## Finding the strain along [001] under uniaxial stress at which PdPt2IrSi4 (Pm) has the desired volume per atom

For PdPt2IrSi4 (Pm), the strain along [001] under uniaxial stress is sought at which the volume per atom equals 14.47 Å³ to within 0.01 Å³. The calculations use PET-OMAD-S in UPET 0.3.1. Runs may be made at -2.4, -1.6, -0.8 and 0 %. No other settings are possible.

The first run, at -0.8 %, gives 14.54 Å³. The value obtained is too high. Physically, stretching a crystal usually gives it more volume. The search accordingly proceeds to -1.6 %, with a result of 14.50 Å³.

By a linear estimate from the last two runs, the target lies near -2.20 %. The closest available setting, -2.4 %, gives 14.47 Å³. This is within the tolerance, and the search ends here.